Calculations with PBE+D3(BJ) in VASP are used to track down the biaxial strain in the (0001) plane at which the mean nearest-neighbour distance of Se (P3_221) comes to 2.4441 Å, allowing a margin of 0.0005 Å. Because runs can only be performed at -1, -0.5, 0, +0.5 and +1 %, the question comes down to choosing among these settings.

At +0.5 %, the opening run comes out at 2.4416 Å.

That is too low, but a single run does not reveal which way to go, so a second run follows at 0 %. It gives 2.4441 Å.

This settles the question: at 0 % the value comes to 2.4441 Å, within range of 2.4441 Å, and it took two runs to get there.